Sought: a crystal among 11 manganese-doped crystals that contain zinc with a change in volume per atom of -1.6 %, to within 0.1 %. Calculations use PET-OMat-S in UPET, one candidate after another.

The following values of distance to the site's neighbours for the candidates come from earlier calculations.

| candidate | crystal structure | defect | mean distance to neighbours (Å) |
|---|---|---|---|
| HfZn2 | cubic Laves | Mn-doped, cell of 24 atoms | 3.0454 |
| ZnCu2GeSe4 | I-42m | Mn-doped, cell of 32 atoms | 2.4994 |
| Mg2ZnAuSn2 | R3m | Mn-doped, cell of 24 atoms | 2.7399 |
| MgZn4CdO6 | Cm | Mn-doped, cell of 24 atoms | 2.0980 |
| ZnCuO2 | P-4m2 | Mn-doped, cell of 32 atoms | 2.0150 |
| ZnCdO2 | P3m1 | Mn-doped, cell of 36 atoms | 2.1143 |
| ZnTe | wurtzite | Mn-doped, cell of 36 atoms | 2.7160 |
| ZnCo2S4 | spinel | Mn-doped, cell of 28 atoms | 2.3240 |
| ZnGa2O4 | spinel | Mn-doped, cell of 28 atoms | 2.0571 |
| ZnCdHgS3 | P3m1 | Mn-doped, +2% biaxial strain in the (0001) plane, cell of 24 atoms | 2.4856 |
| MgZnCdO3 | P3m1 | Mn-doped, cell of 24 atoms | 2.2234 |

The choice rests on earlier results for manganese-doped crystals that contain zinc, in which a larger distance to the site's neighbours mostly comes with a smaller change in volume per atom.

First up is Mn-doped ZnGa2O4, with a result of 1.2 %. That is too high, so a crystal with a larger distance to the site's neighbours comes next: Mn-doped HfZn2, with 3.0454 Å. It gives -1.6 %. This crystal meets the target within the tolerance, which ends the search.